Using PBE+D3 in CP2K 2026.2, we calculate the minimum direct gap of 10 crystals that contain rubidium one at a time until one reaches 3.170 eV, within 0.200 eV. The mean nearest-neighbour distance of every candidate is already known from earlier calculations and is collected below.

| candidate | mean nearest-neighbour distance (Å) |
|---|---|
| CsRbH2 (R-3m) | 3.0753 |
| RbLiSO (P3m1) | 2.1291 |
| Rb2SnCl6 (Fm-3m) | 2.7512 |
| Rb2IBr (P4/mmm) | 3.7443 |
| CsRbBr2 (R-3m) | 3.6033 |
| RbCl (rock salt) | 3.3734 |
| CsRbIn2BrCl5 (Imm2) | 2.8760 |
| CsRbCl2 (R-3m) | 3.4413 |
| RbCuTe (P4/nmm) | 3.0098 |
| Rb3HI2 (P4/mmm) | 3.3333 |

Among crystals that contain rubidium, a larger mean nearest-neighbour distance has mostly gone together with a larger minimum direct gap in earlier results, and the search makes use of this.

A first calculation on CsRbCl2 yields 4.713 eV. Being above the target, this result leads us to CsRbIn2BrCl5, which has a smaller mean nearest-neighbour distance of 2.8760 Å. The calculation returns 1.757 eV. From a linear estimate based on the last two results, the target should lie at a mean nearest-neighbour distance near 3.1462 Å. The nearest remaining candidate, CsRbH2 at 3.0753 Å, gives 2.534 eV. A linear estimate from the last two results suggests a mean nearest-neighbour distance near 3.2384 Å. The closest remaining candidate is Rb3HI2, with 3.3333 Å, which yields 3.285 eV. This crystal is therefore the one being looked for, and the search stops.